At which biaxial strain in its plane does the film height of WMoS4 (single layer) reach 3.10 Å, within 0.01 Å? Calculations with rev-vdW-DF2 in CP2K 2026.2 answer this. Only the settings -1.5, 0, +1.5 and +3 % are available for calculation.

A first calculation at -1.5 % yields 3.19 Å.

No setting lies past the first one, and that first run gives a value that is too high. The search therefore turns to the remaining side and tries +1.5 %, which produces 3.13 Å.

Drawing a straight line through the two latest points puts the target near +3.0 %. At +3 %, the nearest setting we can use, the value is 3.10 Å.

That is within the tolerance, so the search stops here.